## Elastic constant C33 of B2PN (P-4m2) as a function of strain along [001] under uniaxial stress

Sought: the strain along [001] under uniaxial stress that gives B2PN (P-4m2) an elastic constant C33 of 493.0 GPa, within 0.6 GPa. All runs were made with PBEsol in Quantum ESPRESSO. No settings other than 0, +1.5, +3 and +4.5 % were considered in the calculations.

The first run, at 0 %, gives 504.7 GPa.

The extreme setting used first gave too high a value. Consequently, only the settings on one side were left to be tried, and the run with +1.5 % followed, yielding 502.4 GPa.

Continuing in the same direction, a run at +3 % is made, as the last step fell short. It yields 498.4 GPa.

By a linear estimate from the last two runs, the target lies at about +5.0 %. The run is made at the nearest available setting, +4.5 %, and gives 492.7 GPa.

The deviation from the target is within the tolerance. The search was therefore closed.